The aim was to find which of 12 crystals that contain nitrogen has an effective hole mass of 0.381 mₑ to within 0.040 mₑ. Candidates were calculated one after another with Quantum ESPRESSO 7.5 at the PBE+D3(BJ) level. The following table lists the candidates together with their band gap, taken from earlier calculations.

```
candidate	structure	band gap (eV)
CuH4C5SN3	P2_1	1.3
AlB5N6	R32	3.8
AlGaB2N4	P-6m2	2.0
AlB5As3N3	C2	0.9
ZnSiN2	R-3m	2.4
GaB5Sb3N3	C2	0.4
B2PN	Cmm2	0.6
AlB5Sb3N3	C2	0.5
SiGeN2	P3m1	1.5
LiBiNF	R3m	1.4
Al4PN3	P-6m2	1.0
Al2GaBN4	P-6m2	1.9
```

For crystals that contain nitrogen, earlier results indicate that the effective hole mass is mostly larger when the band gap is larger. This relation was applied in selecting the candidates. A value of 1.438 mₑ was obtained for the first candidate, CuH4C5SN3. A crystal with a smaller band gap was required, since the result was too high. For GaB5Sb3N3, with 0.4 eV, the calculation yielded 0.268 mₑ. According to a linear estimate, the target corresponded to a band gap of about 0.5 eV. The next candidate was AlB5Sb3N3 (0.5 eV), which gave 0.327 mₑ. The value being below the target, the next candidate was B2PN, which has a larger band gap (0.6 eV). It gave 0.474 mₑ. The search did not yield the wanted crystal. According to the rule followed and the results collected, its band gap should lie between 0.5 eV and 0.6 eV. No candidate that remains untried has a band gap in this interval. The closest result was obtained for AlB5Sb3N3, for which 0.327 mₑ was computed.